The question is which share of Al replaced by In brings the density of Al2O3 (R-3c) to 6.1 g/cm³, within 0.2 g/cm³. Calculations with PBEsol in the unnamed code answer it. Runs are possible only at 0, 25, 50, 75 and 100 %.

First setting: 25 %. Result: 5.1 g/cm³. The result lies below the target. With one point, the trend is unknown. The next run, at 0 %, gives 4.0 g/cm³. The linear estimate from the last two runs is about 48 %. The closest setting on offer is 50 %. The result is 6.2 g/cm³. This is close enough to 6.1 g/cm³. The search is complete.